This section records a search for the biaxial strain in the (010) plane that brings the density of TiTaSi3Ge (C222) to 7.808 g/cm³, with a tolerance of 0.030 g/cm³. All runs use r2SCAN in VASP. Calculations are available only at the following settings: -4.5, -3, -1.5 and 0 %.

Starting at -1.5 %, the result is 7.471 g/cm³. Because stretching a crystal usually lowers its density, a value that is too low points the search towards -3 %, where the result is 7.651 g/cm³. The last two runs, joined by a straight line, point to about -4.3 %. The nearest setting that can be used is -4.5 %, giving 7.817 g/cm³. As this falls within the tolerance, the search is complete.

The following table gives each of these runs in turn, in the order in which they were carried out.

| strain (%) | density (g/cm³) |
|---|---|
| -1.5 | 7.471 |
| -3 | 7.651 |
| -4.5 | 7.817 |